# Determination of the strain along [0001] under uniaxial stress required for a target mean nearest-neighbour distance in CdZnS2 (P3m1)

The strain along [0001] under uniaxial stress at which the mean nearest-neighbour distance of CdZnS2 (P3m1) reaches 2.3746 Å, within 0.0005 Å, was determined from Stillinger-Weber calculations performed with LAMMPS. Runs can be performed only at the settings -3.6, -2.4, -1.2 and 0 %, and no intermediate values are accessible.

The first calculation, performed at 0 %, yielded 2.3855 Å. The value obtained so far was too high. Since stretching a crystal usually moves its atoms apart, the search moved to -1.2 %, which gave 2.3808 Å. A straight line through the last two runs reaches the target at about -2.8 %. The nearest available setting, -2.4 %, gave 2.3773 Å. A linear estimate based on the last two results places the target near -3.3 %. The closest available setting is -3.6 %, at which 2.3747 Å was obtained. Agreement within the tolerance was thereby reached after four runs, and the search was ended.

The runs described above are summarized below in chronological order.

\begin{tabular}{lr}
\hline
strain (\%) & mean nearest-neighbour distance (Å) \\
\hline
0 & 2.3855 \\
-1.2 & 2.3808 \\
-2.4 & 2.3773 \\
-3.6 & 2.3747 \\
\hline
\end{tabular}